Among 10 crystals that contain zinc, which reaches a band gap of 1.531 eV to within 0.100 eV? Calculations with VASP 6.6.1 at the BLYP level, one crystal at a time, decide it. These calculations use structures relaxed with PBEsol. Known values of the mean atomic mass for the candidates:

```
candidate	structure	mean atomic mass (u)
MnZn	CsCl type	60
TiZnGaIr	F-43m	94
ZnCoPb2S4	P4/mmm	83
MnZnAs	P4/nmm	65
YZnGaO4	R3m	41
ZnSnSbAs	R3m	95
NbZn2Fe	P4/mmm	70
MnZn3Te3Se	Amm2	89
ScZn2Al3O8	R-3m	27
MgZn3O4	Amm2	36
```

Earlier results for crystals that contain zinc show that those with a higher mean atomic mass mostly have a smaller band gap, which guides the choice. The first candidate is MnZnAs, with a band gap of 0.000 eV. Since the value is too low, we pick MgZn3O4 with its lower mean atomic mass (36 u) and obtain 1.490 eV. That is within tolerance. This crystal is the one looked for, and the search ends.